# Which biaxial strain in the (001) plane gives RbK3Te4Se (Imm2) the mean nearest-neighbour distance we want

What biaxial strain in the (001) plane puts the mean nearest-neighbour distance of RbK3Te4Se (Imm2) at 3.087 Å? Within 0.001 Å is good enough. We try settings one by one with PBE in VASP. The choices are -1.5, -1, -0.5 and 0 %. Those are the only settings we can run.

First run: 0 %. Result: 3.091 Å. Right now we are too high. Here is the physics: stretching a crystal usually moves its atoms apart. That points to -0.5 %. The result is 3.088 Å. That is close enough to 3.087 Å. The search is done after two runs.